To identify which of 13 sheets that contain chlorine has an electron affinity of 2.94 eV within 0.08 eV, we calculate the candidates one at a time with PBE0@PBE in GPAW 26.7.0. All crystal structures are relaxed beforehand with PBE+D3(BJ). We collect the band gap of the candidates, taken from earlier calculations, in the following table.

| candidate | form | band gap (eV) |
|---|---|---|
| AlGaCl6 | 2 layers | 6.026 |
| GaTeCl | single layer | 3.782 |
| NbS2Cl2 | 2 layers | 3.127 |
| MgZnCl4 | single layer | 6.880 |
| CdCl2 | 3 layers | 5.718 |
| MgCdCl4 | 2 layers | 6.333 |
| AlCl3 | 2 layers | 7.582 |
| ZnCdCl4 | single layer | 6.225 |
| LiBiCl4 | 2 layers | 4.527 |
| CdBiClO2 | 2 layers | 4.819 |
| LiBiBr2Cl2 | single layer | 4.598 |
| MgCl2 | 2 layers | 8.043 |
| HfNCl | single layer | 4.042 |

We rely on earlier results for sheets that contain chlorine, in which a larger band gap mostly accompanies a smaller electron affinity, to select among the candidates. The search begins with LiBiCl4, which yields 3.96 eV. Being above the target, this points to a crystal with a larger band gap, and MgCdCl4, at 6.333 eV, yields 2.98 eV. This crystal therefore matches the target of 2.94 eV, and the search stops after two runs.